### Finding a crystal with a given density among crystals of space group P4/mmm

Which of 10 crystals of space group P4/mmm has a density of 7.830 g/cm³, to within 0.300 g/cm³? Calculations with PBE in the unnamed plane-wave code, one candidate at a time, answer this. Below, each candidate is listed with its known mean atomic mass.

```
candidate,mean atomic mass (u)
ScAl3P2,31.3
Hf3B,136.6
BaBr3,94.3
PtB,102.9
SeO,47.5
LaTl3H6,75.8
Hf3TiO3,90.2
TaAl2O4,42.7
RbP2,49.1
CoNi3Si8,38.3
```

Among crystals of space group P4/mmm, a higher mean atomic mass has mostly gone with a higher density in earlier results. We use this to choose the next candidate.

The first candidate is SeO, and its density comes out as 6.333 g/cm³. This is below the target, so we move to a crystal with a higher mean atomic mass, namely LaTl3H6 (75.8 u), which gives 7.451 g/cm³. The last two results, taken on a straight line, reach the target at a mean atomic mass of approximately 85.4 u. The candidate closest to this value is Hf3TiO3 (90.2 u), for which the result is 7.759 g/cm³. This is the crystal we were looking for, so the search ends here.